## Biaxial strain in the (001) plane and the maximum zone-centre phonon frequency without LO shift of V2O5 (P2_1/m)

Target: a maximum zone-centre phonon frequency without LO shift of 1154 cm⁻¹ for V2O5 (P2_1/m), within 1 cm⁻¹. Variable: biaxial strain in the (001) plane. Method: HSE06+D3(BJ) in the unnamed code. Only the following settings are available: -2.4, -1.2, 0, +1.2 and +2.4 %.

The search begins at 0 %, with a result of 1160 cm⁻¹. This is too high. One run does not show the direction. A second run at +1.2 % gives 1157 cm⁻¹. The last two runs define a straight line. It hits the target near +2.4 %. The run at +2.4 %, the nearest setting, gives 1152 cm⁻¹. No setting reaches 1154 cm⁻¹ within the tolerance. The two neighbouring settings +1.2 % and +2.4 % give results on either side of it. Of these, +2.4 % is closer, with 1152 cm⁻¹. Drawing a straight line between the results gives roughly +1.9 %.